We want the volume per atom of Zn2NCl (P3m1) to come to 16.35 Å³, give or take 0.05 Å³, and we look for the biaxial strain in the (0001) plane that does this. Each run is a PBE+D3(BJ) calculation in GPAW. The available settings are -1, 0, +1 and +2 %, and no others can be used for a run.

The starting run at -1 % comes out at 16.26 Å³. The current value is too low, and since stretching a crystal usually gives it more volume, we choose 0 % for the next run. It yields 16.50 Å³. The target of 16.35 Å³ falls between the results for -1 % and 0 %, but both miss it by more than the tolerance. Of the two, -1 % is closer, giving 16.26 Å³. Interpolating linearly between them, we would reach 16.35 Å³ at about -0.6 %.